This search aims to identify, among 9 crystals of space group P3m1 that contain carbon, one whose shear modulus equals 92 GPa within 3 GPa. The shear modulus of each candidate is computed individually with PBEsol in the unnamed plane-wave code. Values of the formation energy from earlier calculations are available for all candidates and are collected below.

```
candidate   formation energy (eV/atom)
HfWMoC3                        −0.2872
Ge3Sn2C                         0.4142
Hf2CrCN2                       −1.1954
VMoSiC                         −0.2512
TaMoAsC                        −0.2217
Si5GeC6                        −0.1593
Ta2NbCN2                       −1.0007
ZrHf3Al2C2                     −0.7281
GeC                             0.3642
```

The choice of the next candidate is guided by earlier results for crystals of space group P3m1 that contain carbon, in which a higher formation energy is mostly accompanied by a lower shear modulus.

1. Beginning with Si5GeC6, the calculation yields a shear modulus of 179 GPa.
2. Since the value exceeds the target, the next candidate should have a higher formation energy. The calculation for Ge3Sn2C, whose formation energy is 0.4142 eV/atom, gives 38 GPa.
3. The straight line defined by the two most recent results reaches the target at a formation energy near 0.1946 eV/atom. Accordingly, GeC is calculated next, its formation energy of 0.3642 eV/atom being the closest among those left. The result is 152 GPa.

The search was closed after three runs. The range in which the sought formation energy should lie, 0.3642 eV/atom to 0.4142 eV/atom, was inferred from the accumulated results and the guiding rule. No untried candidate falls within it. The closest result was 38 GPa, obtained for Ge3Sn2C.